We want to know at which strain along [001] under uniaxial stress the transverse strain of Mn2TeSe (P4/mmm) comes to 0.39 %, allowing a deviation of 0.07 %. Calculations with PBE in GPAW give the answer. Calculations are available at -3, -1.5, +1.5 and +3 % and at no other settings.

The search begins with a run at +3 %, which gives -0.60 %. To correct a value that is too low, we use the fact that a crystal that is stretched in one direction usually shrinks across it. This leads to -1.5 %, and the run gives 0.35 %. This meets the tolerance, and the search finishes.